### Screening crystals of space group P2_1/m that contain sulfur for a target value of the band gap

Using LDA in FLEUR MaX-R8.1, the band gap is calculated for one candidate after another, in order to find which of 9 crystals of space group P2_1/m that contain sulfur reaches 0.543 eV within 0.030 eV. All calculations use crystal structures that had previously been relaxed with PBE+D3(BJ). The table below lists the mean atomic mass of each candidate, which is already known.

| candidate | mean atomic mass (u) |
|---|---|
| HfS3 | 68.67 |
| In2SeS | 85.17 |
| ZrS3 | 46.85 |
| HfTeS2 | 92.55 |
| Pt2Se3S | 109.86 |
| Mo2SeS3 | 61.18 |
| Sb2TeSeS | 96.43 |
| SnSeS | 76.58 |
| Sn2TeS3 | 76.87 |

The choice is guided by earlier results for crystals of space group P2_1/m that contain sulfur: where the mean atomic mass is higher, the band gap mostly takes a smaller value.

The first candidate is HfTeS2, whose band gap comes out as 0.000 eV. As the value falls short of the target, the next candidate should have a lower mean atomic mass. This is Mo2SeS3, at 61.18 u, which gives 0.619 eV. A straight line through the last two results puts the target at a mean atomic mass of about 65.03 u. Of the crystals left, HfS3 comes nearest, with 68.67 u. It gives 0.834 eV. The result for HfS3 moved away from the target, contrary to the rule of thumb. The mean atomic mass is therefore not all that determines the result. The search continues. To lower the result, the search moves to a higher mean atomic mass: In2SeS, with 85.17 u, gives 0.545 eV. The result matches the target of 0.543 eV within the tolerance, so this crystal is the one looked for, found after four runs.